**Tuning the lattice parameter b of H3SeC4 (P2_1/c) by pressure**

The question is at which pressure the lattice parameter b of H3SeC4 (P2_1/c) comes to 5.3099 Å to within 0.0200 Å. It is answered by calculations with rVV10 in the unnamed plane-wave code. The available settings are limited to 0, 2, 3 and 4 GPa, and each run uses one of these.

At 0 GPa the first result is 5.6795 Å. The current result is too high. It is known that pressure usually shortens the lattice parameters, so the search moves to 2 GPa, where the value is 5.4384 Å. The last two runs, joined by a straight line, place the target at about 3.1 GPa. At 3 GPa, the nearest setting available, the result is 5.3638 Å. Drawing a straight line through the two latest results puts the target near 3.7 GPa, so the next run is at 4 GPa. It gives 5.3082 Å. That lies within the tolerance, and no further runs are needed.